Calculations with PBEsol, carried out in CP2K 2026.2, are used to find the biaxial strain in the (001) plane at which AlInAsP (Pmm2) has a band gap of 0.720 eV, to within 0.004 eV. Structural relaxation preceded the calculations and was carried out with PBE. At settings other than -1.2, 0, +1.2 and +2.4 %, no runs could be done.

Starting at +1.2 %, one obtains 0.754 eV.
The result exceeds the target, and one run alone does not show which way the setting should change. A second run at 0 % gives 0.782 eV.
Drawing a straight line through the two most recent results gives an estimate of about +2.7 %. At the nearest available setting, +2.4 %, the value is 0.720 eV.
The result therefore agrees with the target of 0.720 eV within the tolerance, and no further run is needed.